**Selection of a crystal with a target shear modulus from crystals that contain nickel**

The question addressed here is which of 10 crystals that contain nickel has a shear modulus of 17 GPa, within 2 GPa. The shear modulus is calculated with SevenNet-0 in SevenNet 0.13.0, one candidate at a time.

Earlier calculations provide the volume per atom for each candidate, as given in the following table.

```
candidate      structure  volume per atom (Å³)
Fe2Co3Ni3           P4mm                  11.0
Ni2SiGe             P2_1                  12.1
Y4Ti3NiO12           P-1                  11.7
Fe2CoNi             R-3m                  11.3
NiPt5Si5Ge            Pm                  14.7
Zr2HfTi3Al2Ni       Amm2                  18.3
Co3NiIr2            C2/m                  12.2
CoNi2IrSi4            Pm                  12.6
Al4NiIr2Ru          Cmmm                  13.3
Co3Ni3Ir             R3m                  11.7
```

The choice is guided by earlier results for crystals that contain nickel, in which those with a larger volume per atom mostly have a lower shear modulus.

1. The first candidate is Fe2Co3Ni3, whose shear modulus comes out as 44 GPa.
2. This is too high, so a crystal with a larger volume per atom is taken next: Al4NiIr2Ru, whose volume per atom is 13.3 Å³. It gives 42 GPa.
3. The result lies above the target. Moving to a larger volume per atom, the next candidate is NiPt5Si5Ge, at 14.7 Å³, and it gives 17 GPa.

Having reached the target after three runs, the search ends with this crystal.